The aim is to find the pressure at which VNCl (Cmmm) has a mean nearest-neighbour distance of 2.0599 Å, to within 0.0020 Å. The runs use PBE in the unnamed code. Keep in mind that runs are restricted to 0, 2, 4 and 6 GPa.

The search begins at 0 GPa, with a result of 2.0646 Å. So far the result is too high. We know that pressure usually brings the atoms closer together. That points to 4 GPa, which gives 2.0494 Å.

A straight line through the last two runs reaches the target at about 1.2 GPa. The nearest available setting is 2 GPa, which gives 2.0568 Å. No available setting hits 2.0599 Å. It lies between the results of the neighbouring settings 0 GPa and 2 GPa, and both miss the tolerance. Closest is 2 GPa at 2.0568 Å. By linear interpolation, the target would be reached at about 1.2 GPa.